The task is to find, among 8 crystals that contain vanadium, one with a volume per atom of 18.7 Å³, to within 0.2 Å³. Each candidate is calculated separately with PET-OMat-S in UPET. Before the search begins, the mean atomic mass is already available for every candidate, as shown below.

| candidate | structure | mean atomic mass (u) |
|---|---|---|
| NbVW2Si4Ge4 | Pmmm | 76.2 |
| Ba2VNiO6 | P4/mmm | 48.0 |
| TiVO4 | P-42_1m | 27.1 |
| VOsSb | half-Heusler | 121.0 |
| V3CN2 | P-3m1 | 32.1 |
| Ta2VCN2 | Amm2 | 75.5 |
| VCu2 | Immm | 59.3 |
| VCo2MoAs4 | P-6m2 | 70.6 |

To choose among the candidates, we use what earlier results for crystals that contain vanadium show: a higher mean atomic mass mostly comes with a larger volume per atom. The first calculation, for Ba2VNiO6, gives a volume per atom of 13.1 Å³. The result falls short, and the next choice is VOsSb, whose mean atomic mass of 121.0 u is higher. It yields 18.8 Å³. This crystal is the one that was looked for, so the search ends here.